Of 15 crystals that contain germanium, we looked for one with a density of 6.206 g/cm³ to within 0.100 g/cm³, calculating the density with LDA in CP2K for one candidate at a time. For guidance, the mean atomic mass was already available for every candidate, as listed.

\begin{tabular}{lr}
\hline
candidate & mean atomic mass (u) \\
\hline
Ge2Sn (P3m1) & 88 \\
Ni3Ge (Cu3Au type) & 62 \\
Si6GeSn (Pm) & 45 \\
SiGeO4 (Cmmm) & 27 \\
Si5Ge2Sn3 (R3m) & 64 \\
Zr2SiGeO8 (Imm2) & 34 \\
Sc2GeTe4 (R-3m) & 96 \\
ScGeSe2I (I-4m2) & 80 \\
Si2GeSnO8 (P-4m2) & 31 \\
Si2GeSn2 (Imm2) & 73 \\
ScInGe2Te5 (P3m1) & 105 \\
Ge4Sn3C (P-43m) & 82 \\
ZnGeO2 (P4mm) & 43 \\
ZrTi2GeO8 (P2) & 32 \\
Si7GeSn4 (Cm) & 62 \\
\hline
\end{tabular}

For crystals that contain germanium, a higher mean atomic mass had mostly come with a higher density in earlier results, so the search followed that trend.

The search began with Si5Ge2Sn3, at 4.529 g/cm³.

This was too low, so the next candidate had a higher mean atomic mass: Sc2GeTe4, at 96 u. It gave 5.582 g/cm³.

The value fell short of the target, so we moved to a higher mean atomic mass and took ScInGe2Te5 (105 u), which gave 6.307 g/cm³.

The results from three runs and the search rule narrowed the mean atomic mass of the wanted crystal to between 96 u and 105 u. No untried candidate fell inside those bounds, so the search ended without a find. The closest value obtained was 6.307 g/cm³, for ScInGe2Te5.